Screening crystals that contain arsenic by density of states near the Fermi level

We search among 9 crystals that contain arsenic for one with a density of states near the Fermi level of 0.14 states/eV per atom within 0.03 states/eV per atom, computing one candidate at a time with WC in SIESTA. The structures come from a prior relaxation with r2SCAN. The candidates and their known mean atomic mass are:

| candidate | mean atomic mass (u) |
|---|---|
| Ta2Nb3As5 (C2/m) | 101.52 |
| Nb2AsP (Imm2) | 72.93 |
| LaLuBiAs (R3m) | 149.45 |
| Ga4SbAs4N (R3m) | 71.43 |
| BaRh2As2 (I4/mmm) | 98.60 |
| TaNbBiAs (Cm) | 139.44 |
| TaNbAs2 (R-3m) | 105.92 |
| AlGa4As4N (R3m) | 61.96 |
| Nb2AsC (P6_3/mmc) | 68.19 |

Earlier results indicate that, among crystals that contain arsenic, the density of states near the Fermi level is mostly higher when the mean atomic mass is higher. We let this guide the search.

The first candidate is BaRh2As2, and its density of states near the Fermi level comes out as 0.71 states/eV per atom. The result lies above the target. We move to a lower mean atomic mass and choose AlGa4As4N (61.96 u), which yields 0.04 states/eV per atom. From a linear estimate through the last two points, the target lies at a mean atomic mass of about 67.43 u. Nb2AsC, at 68.19 u, comes closest and returns 0.35 states/eV per atom. The search ends here without a match. The results so far and the search rule place the wanted mean atomic mass between 61.96 u and 68.19 u, but none of the untried candidates falls in that range. The closest value comes from AlGa4As4N, at 0.04 states/eV per atom.